# A crystal with the target band gap among crystals that contain scandium

The aim of this search is a band gap of 1.071 eV within 0.200 eV among 12 crystals that contain scandium. The band gap of each candidate was calculated individually with PBE in CP2K 2026.2.

Earlier calculations provide the mean nearest-neighbour distance for each candidate, as listed in the following table.

```
candidate       structure  mean nearest-neighbour distance (Å)
ScHfN2             P4/nmm                                2.215
Sc3AlSi             Pm-3m                                2.693
LuScF6               P2/m                                2.162
Sc5Al2As7            C2/m                                2.678
YSc2InN4             Pmm2                                2.282
LaScIn2O6           P-6m2                                2.198
ScGa2In3Cu6O12      P-31m                                1.939
Sc2O3                C2/m                                2.015
LaScAlBiO6             R3                                2.075
Sc3ZrHf2FeTe2        Amm2                                2.817
Sc2BiP               R-3m                                2.753
Sc4GeO8              C2/m                                1.991
```

Earlier results for crystals that contain scandium show that those with a larger mean nearest-neighbour distance mostly have a smaller band gap. I used this to guide the choice of the next candidate. Starting with ScHfN2, I obtain 0.000 eV. To raise the result, I turned to Sc2O3, which has a smaller mean nearest-neighbour distance of 2.015 Å. Its result is 4.103 eV. From a linear estimate based on the last two results, the target corresponds to a mean nearest-neighbour distance near 2.163 Å. The closest remaining candidate is LuScF6, with 2.162 Å. Its result is 4.959 eV. Against the rule of thumb, LuScF6 moved the result away from the target. The mean nearest-neighbour distance evidently does not determine the outcome alone, and the search continued. To bring the result down, I turned to LaScIn2O6, which has a larger mean nearest-neighbour distance of 2.198 Å. Its result is 1.187 eV. The search therefore ends here, with this crystal as the one sought.